We look for the biaxial strain in the (001) plane at which Al4As3P (Pmm2) has a band gap of 0.952 eV. A difference of 0.010 eV is allowed. The runs use PBEsol in GPAW. The choice is limited to -2.4, -1.6, -0.8 and 0 %. A run at a setting in between is not possible.

The first setting is 0 %. It gives 1.197 eV. The first run used the setting at one end of the range, and its result was too high. Only settings on one side remain. The next run uses -0.8 % and gives 1.126 eV.

Fit a straight line to the last two points. It predicts the target at about -2.76 %. So we try -2.4 %, which gives 0.956 eV. The value matches 0.952 eV within the tolerance, and no further run is needed.

All runs described above are listed here in order.

| strain (%) | band gap (eV) |
|---|---|
| 0 | 1.197 |
| -0.8 | 1.126 |
| -2.4 | 0.956 |